Tuning the volume per atom of TlBiSe2 (R-3m) through the pressure

Our question concerns TlBiSe2 (R-3m): what pressure brings its volume per atom to 29.024 Å³, give or take 0.200 Å³? To find out, we run r2SCAN calculations in GPAW. The set of possible settings is fixed: runs can be made at 0, 1.5, 3 and 6 GPa, but not at any other value.

Our first run is at 0 GPa, and it comes out at 30.038 Å³. Our current result is too high, and we know that pressure lowers the volume per atom. This tells us which side of the range to search, and the next run, with 3 GPa, gives 28.164 Å³.

If we draw a straight line through the two most recent results, it meets the target near 1.6 GPa. We therefore run at 1.5 GPa, the closest setting we can use, and get 29.018 Å³. That is close enough to the target of 29.024 Å³, and the search stops after three runs.